Calculations with PBE+D3(BJ) in VASP were used to establish the strain along [1-100] under uniaxial stress at which HfTeSe (P3m1) attained a transverse strain of 0.61 %, with a tolerance of 0.06 %. The grid of settings comprised -3, -1.5, +1.5 and +3 % only.

A first calculation was made at +1.5 % and gave −0.26 %. Because a crystal that is stretched in one direction usually shrinks across it, and the result up to that point was too low, −3 % was chosen next. It gave 0.60 %. This agreed with the target of 0.61 % within the tolerance, and no more runs were needed after two runs.